Which share of Zr replaced by Hf gives Zr2TeSO2 (P2_1) a density of 9.6 g/cm³? The tolerance is 0.2 g/cm³. Runs with LDA in VASP settle this. Only the settings 0, 25, 50, 75 and 100 % are available for runs.

Run one is at 25 %. It gives 7.1 g/cm³. The value is too low. One run gives no direction. The second run, at 50 %, yields 7.9 g/cm³. The trend is right but incomplete. The run at 75 %, further along, gives 8.7 g/cm³. More of the same change is needed. At 100 % the value is 9.5 g/cm³. This is close enough to the target. No further runs are needed.